We search 17 crystals that contain molybdenum for a formation energy of −2.10 eV/atom. The tolerance is 0.09 eV/atom. Candidates are calculated one after the other with PBE in SIESTA 5.4.2. The table lists the mean atomic mass of each candidate, which is already known.

```
candidate,mean atomic mass (u)
W3Mo3B2P2 (Amm2),92.29
Ga2Fe3Mo3C2 (P-4m2),61.89
CoMo2 (fluorite),83.61
W2Mo (C2/m),154.54
TiCr2Mo3N6 (P-31m),43.65
TiMn2MoO6 (R3),34.97
TiNiMo2Ge8 (Pm),73.29
NbWMo (Cmcm),124.23
AlWMo2N4 (Cm),57.34
NbMoN (P3m1),67.62
Zr2MoN3 (I4/mmm),53.40
Rb2MoO4 (spinel),47.27
GaMoSi (P3_212),64.59
WMoCO (P3m1),76.95
Mo2F5 (C2/c),40.98
VMoC2 (P-3m1),42.73
Ta2Co3Mo3 (Amm2),103.32
```

Among crystals that contain molybdenum, those with a higher mean atomic mass mostly have a higher formation energy, according to earlier results. The search uses this trend.

1. For CoMo2, the first candidate, the formation energy is 0.68 eV/atom.
2. This is too high, so a crystal with a lower mean atomic mass is next: TiMn2MoO6, with 34.97 u. It gives −2.10 eV/atom.

The result is close enough to −2.10 eV/atom, so this is the crystal looked for.